Finding the biaxial strain in the (0001) plane that gives Ni3PtSi4 (R3) a target volume per atom

At which biaxial strain in the (0001) plane does the volume per atom of Ni3PtSi4 (R3) come to 12.115 Å³, within 0.010 Å³? Calculations with PET-OMat-S in UPET answer this. Results are available for -4.5, -3, -1.5 and 0 %, and nowhere in between.

At 0 %, the starting run gives 12.326 Å³.

The value so far is too high. Since stretching a crystal usually gives it more volume, the next run uses -1.5 %, which gives 12.206 Å³.

By a linear estimate from the last two runs, the target lies at about -2.6 %. Running at -3 %, the nearest available setting, gives 12.114 Å³.

This is within the tolerance, so the search ends here.